Among 12 crystals of space group R-3c, we seek a shear modulus of 28.1 GPa, allowing a deviation of 4.0 GPa. Calculations with MACE-MPA-0 in MACE proceed one candidate at a time.

The following table gives, for every candidate, the formation energy known from earlier calculations.

```
candidate,formation energy (eV/atom)
In2O3,-1.724
AlBO3,-2.866
ScInO3,-2.570
CuBiO3,-0.916
AlInS3,-0.667
MgCO3,-2.219
ScBO3,-3.180
Ga2O3,-1.989
Al5Co,-0.112
MgOsO3,-1.602
Al2O3,-3.169
Cs6I4O,-1.536
```

The choice of the next candidate follows a trend seen in earlier results for crystals of space group R-3c: a higher formation energy mostly comes with a lower shear modulus.

The first candidate is MgOsO3, and its shear modulus comes out as 49.1 GPa.

Too high a value calls for a higher formation energy. With -0.916 eV/atom, CuBiO3 fits, and its calculation yields 33.6 GPa.

A straight line through the last two results puts the target at a formation energy of about -0.673 eV/atom. Among the remaining candidates, AlInS3 comes nearest (-0.667 eV/atom), and it gives 24.1 GPa.

AlInS3 meets the target with 24.1 GPa, after three runs.